# Which strain along [100] under uniaxial stress puts the mean nearest-neighbour distance of Mg7ZnO8 (Cmmm) where we want it

The question is at which strain along [100] under uniaxial stress the mean nearest-neighbour distance of Mg7ZnO8 (Cmmm) reaches 2.1075 Å, within 0.0009 Å. I answered it with rigid-ion Morse calculations in LAMMPS. The settings available are -2.25, -1.5, -0.75 and 0 %. No other values can be run.

At −2.25 % the result is 2.0906 Å. The value so far is too low. Since stretching a crystal usually moves its atoms apart, the next setting to try is −0.75 %, and that gives 2.1023 Å. The linear estimate through the last two runs is about −0.08 %. Running the nearest setting, 0 %, gives 2.1081 Å. That meets the target within the tolerance, and the search ends here.